# VClO (single layer): reaching a target band gap by varying the biaxial strain in its plane

At which biaxial strain in its plane does the band gap of VClO (single layer) reach 0.174 eV, within 0.005 eV? We answer this with calculations using r2SCAN in VASP 6.6.1. Settings in between cannot be run. The allowed settings are -1, 0, +1 and +2 %.

The first setting tried is 0 %. It yields 0.225 eV.

Too high so far. A single run cannot show the direction. We therefore try +2 %, which gives 0.271 eV.

The direction was wrong. We switch to the other side with -1 %. This gives 0.176 eV.

This result matches 0.174 eV within the tolerance. So the search is complete.